The question is which of 13 crystals that contain strontium has a net spin moment per atom of 0.75 μB, within 0.04 μB. The net spin moment per atom is calculated with PBE in CP2K 2026.2, for one candidate at a time. All structures had first been relaxed with PBEsol.

The table below lists the density of states near the Fermi level of each candidate. These values come from earlier calculations.

```json
[
  {"candidate": "SrCoNO2", "structure": "P4/mmm", "DOS within 0.2 eV of the Fermi level (states/eV per atom)": 0.80},
  {"candidate": "SrFeO3", "structure": "cubic perovskite", "DOS within 0.2 eV of the Fermi level (states/eV per atom)": 0.21},
  {"candidate": "Sr2Ir2O5", "structure": "P4/mmm", "DOS within 0.2 eV of the Fermi level (states/eV per atom)": 0.65},
  {"candidate": "SrRu2SnO6", "structure": "Fm-3m", "DOS within 0.2 eV of the Fermi level (states/eV per atom)": 1.07},
  {"candidate": "Sr2HfRuO6", "structure": "I4/m", "DOS within 0.2 eV of the Fermi level (states/eV per atom)": 0.27},
  {"candidate": "SrRuO3", "structure": "I4/mcm", "DOS within 0.2 eV of the Fermi level (states/eV per atom)": 1.07},
  {"candidate": "SrCaMn2O5", "structure": "Pmmm", "DOS within 0.2 eV of the Fermi level (states/eV per atom)": 0.11},
  {"candidate": "Sr2VSnS6", "structure": "P-3m1", "DOS within 0.2 eV of the Fermi level (states/eV per atom)": 0.33},
  {"candidate": "Sr2MnFeO6", "structure": "P4/mmm", "DOS within 0.2 eV of the Fermi level (states/eV per atom)": 0.15},
  {"candidate": "Sr2CuWO6", "structure": "Fm-3m", "DOS within 0.2 eV of the Fermi level (states/eV per atom)": 0.21},
  {"candidate": "SrMnTeO", "structure": "Cmcm", "DOS within 0.2 eV of the Fermi level (states/eV per atom)": 0.29},
  {"candidate": "SrRu2PbO6", "structure": "Fm-3m", "DOS within 0.2 eV of the Fermi level (states/eV per atom)": 1.07},
  {"candidate": "SrMn2O3", "structure": "Cmmm", "DOS within 0.2 eV of the Fermi level (states/eV per atom)": 0.38}
]
```

Among crystals that contain strontium, the density of states near the Fermi level and the net spin moment per atom mostly move in opposite directions. So a higher density of states near the Fermi level points to a smaller net spin moment per atom. This guides the next choice.

The first calculation is for Sr2MnFeO6. Its net spin moment per atom is 0.67 μB. This is too low. So the next candidate should have a lower density of states near the Fermi level. It is SrCaMn2O5, with a density of states near the Fermi level of 0.11 states/eV per atom. It gives 0.76 μB. This crystal is the one sought. The search took two runs.